**Search over thickness of a film with (001) faces for a chosen work function in Ru (fcc)**

The aim is to find the thickness of a film with (001) faces at which the work function of Ru (fcc) reaches 4.856 eV, to within 0.002 eV. The work function is calculated with PBE in Quantum ESPRESSO. Calculations are available only at the following settings: 3.8, 9.5, 15.2 and 21 Å.

Starting at 9.5 Å, the result is 4.834 eV. This is too low, and one run does not show which way to move, so a second run is made at 21 Å. It gives 4.857 eV. The result agrees with the target of 4.856 eV within the tolerance, so the search stops here.